Adjustment of biaxial strain in the (001) plane to reach a prescribed volume per atom for BaTi2PbO6 (Amm2)

For BaTi2PbO6 (Amm2), the biaxial strain in the (001) plane giving a volume per atom of 11.97 Å³ within 0.03 Å³ is located with PET-OMAD-S+D3(BJ) calculations in UPET 0.3.1. Runs are restricted to -1.5, -0.75, 0, +0.75 and +1.5 %, and no other settings can be used.

Starting at 0 %, the result is 12.20 Å³.

It is known that stretching a crystal usually gives it more volume. With the current value too high, -0.75 % was therefore chosen next, and 12.08 Å³ was obtained.

A straight line through the last two runs reaches the target at about -1.44 %. The nearest available setting is -1.5 %, which gives 11.96 Å³.

The target of 11.97 Å³ is thus met within the tolerance, and the search is concluded after three runs.